Calculations with PBEsol, performed in the unnamed code, are used to find the thickness of a film with (11-20) faces that brings the mean nearest-neighbour distance of MnNiF6 (R-3) to 1.8079 Å within 0.0010 Å. The set of settings for which runs are possible is limited to 4.9, 7.4, 9.9 and 12.4 Å.

The first calculation, at 12.4 Å, gives 1.8136 Å. Since the value at the extreme setting used first was too high, the search was continued on the only remaining side, with 7.4 Å. A value of 1.7987 Å was obtained. As the results at 7.4 Å and 12.4 Å lie on opposite sides of the target, 9.9 Å is tried next, yielding 1.8076 Å. This result meets the target within the tolerance. The search was accordingly concluded, three runs having been made in all.